### Finding the shear strain between [1-100] and [11-20] that gives Hf (hcp) a target mean nearest-neighbour distance

This page tracks a search for the shear strain between [1-100] and [11-20] that brings the mean nearest-neighbour distance of Hf (hcp) to 3.1051 Å within 0.0010 Å, with each run done in UPET at the PET-OMat-S level. The settings open to us are 0, +2.25, +4.5 and +6.75 %, and no runs are possible in between.

The search begins at +2.25 %, where the value is 3.1300 Å. That is above the target. To see which way the value moves, we also ran at +4.5 % and obtained 3.1293 Å. The change was in the right direction but not large enough, so the next run at +6.75 % goes further and gives 3.1055 Å. That is close enough to the target of 3.1051 Å, and no further runs are needed.